# Locating the share of Cd replaced by Co that sets the transverse speed of sound of CdO (rock salt)

We sought the share of Cd replaced by Co at which the transverse speed of sound of CdO (rock salt) reaches 2.277 km/s, within 0.040 km/s, using PBEsol calculations in VASP. Only the settings 0, 25, 50 and 75 % can be computed.

We started at 75 % and obtained 1.602 km/s. The search began at an extreme setting. That run gave a value below the target. All remaining candidates therefore lie on one side. The next run, at 25 %, gives 2.370 km/s. With the target between the results at 25 % and 75 %, the next run was placed at 50 %. It yielded 2.266 km/s. This meets the tolerance. In total, the search required three runs. Between the runs, the value of 2.277 km/s would be reached at roughly 47.4 %.